This search determines the pressure that gives Ga2BP3 (Imm2) a mean nearest-neighbour distance of 2.0217 Å within 0.0050 Å. Each run is an r2SCAN calculation in the unnamed code. Only the following settings can be computed: 0, 5, 10 and 20 GPa.

A first run at 0 GPa yields 2.1131 Å.

The next run uses 10 GPa and gives 2.0612 Å. It was chosen because the value so far is too high and pressure usually brings the atoms closer together.

The last two runs define a straight line that meets the target at about 17.6 GPa. Running at the nearest available setting, 20 GPa, gives 2.0216 Å.

This meets the target within the tolerance. The search ends after three runs.